Looking among crystals that contain gallium for a given band gap

I look among 10 crystals that contain gallium for one with a band gap of 0.53 eV, to within 0.10 eV. Each candidate is calculated in turn with SCAN in GPAW. Before these calculations I had relaxed all crystal structures with PBE. I already have the mean atomic mass for each of them:

```
candidate  structure  mean atomic mass (u)
V6GaPb          Pm-3                  72.8
GaInN2          P3m1                  53.1
GaInAsP         Pmm2                  72.6
GaInSbP        I-4m2                  84.3
Al3GaB2N6         Cm                  21.4
AlGa2P3         Imm2                  43.2
AlGa2N3         Imm2                  34.7
ScGaN2          R-3m                  35.7
Sc2GaN3        P-3m1                  33.6
GaInAs2         P3m1                  83.6
```

My choice follows earlier results for crystals that contain gallium, in which a higher mean atomic mass mostly came with a smaller band gap. For V6GaPb, the first candidate, the band gap is 0.00 eV. Too low. I switch to a lower mean atomic mass, choosing GaInAsP at 72.6 u: 0.37 eV. Below target, so I go to AlGa2P3, with a lower mean atomic mass of 43.2 u, and get 1.97 eV. Too high, so next a crystal with a higher mean atomic mass: GaInN2, at 53.1 u. It gives 0.49 eV. This is the crystal I was looking for, and the search ends after four runs.